The task: find among 12 crystals that contain lithium one whose effective hole mass is 2.153 mₑ, within 0.090 mₑ. I worked through the candidates one at a time with PBE in VASP. Before these calculations, I had relaxed the crystal structures with PBEsol. For each candidate, the band gap is known from earlier calculations. Here are the values.

```
candidate,structure,band gap (eV)
SrLi4Se2I2,P4/mmm,2.078
Na5LiS6,Amm2,0.684
LiLu4AlS8,F-43m,1.274
Li2TaNbO6,P4/m,2.088
KLiTa2O6,R32,2.606
Li2CdSnS4,Pmn2_1,2.056
LiAgP2Se6,C2,0.622
Li2S3,Cmc2_1,1.495
Na3LiS4,P-6m2,1.183
LiLa4AuO8,Cmmm,1.775
LiZnPO4,I-4,4.296
NaLiS3,Cmc2_1,1.014
```

In earlier results for crystals that contain lithium, a larger band gap is mostly paired with a larger effective hole mass. I used that pattern to decide which candidate to try.

The first candidate is Li2CdSnS4, and its effective hole mass comes out as 0.778 mₑ. That is too low, so next comes a crystal with a larger band gap: KLiTa2O6, with 2.606 eV. It gives 2.178 mₑ. So this is the crystal the search was meant to find.